Screening crystals of space group C2/m by density

We looked for a crystal among 9 crystals of space group C2/m whose density is 6.914 g/cm³, within 0.200 g/cm³, calculating one candidate at a time using LDA in Quantum ESPRESSO.

The candidates are listed below together with their mean atomic mass, which was already available.

| candidate | mean atomic mass (u) |
|---|---|
| TaSb2 | 141.5 |
| As | 74.9 |
| TaP2 | 81.0 |
| LiNbO3 | 29.6 |
| TaAs2 | 110.3 |
| Al2GaCu3O6 | 34.2 |
| ZnAg3 | 97.2 |
| TiMo7 | 89.9 |
| Ta5VC6 | 85.6 |

For crystals of space group C2/m, previous calculations suggest a simple rule: where the mean atomic mass is higher, the density is mostly higher. The next candidate is picked accordingly. First in line is TaAs2. Its density is 10.545 g/cm³. Too high, so we looked for a lower mean atomic mass. The choice is As, whose mean atomic mass is 74.9 u, and the result is 6.479 g/cm³. A straight line through the last two results puts the target at a mean atomic mass of about 78.7 u. Of the crystals left, TaP2 comes nearest (81.0 u), and it gives 8.787 g/cm³. The search ends without a crystal to report. Its rule and the results so far say the mean atomic mass should lie between 74.9 u and 81.0 u, yet every candidate left untried falls outside that range. The nearest result was 6.479 g/cm³, for As. The target had been 6.914 g/cm³, and three runs were made in total.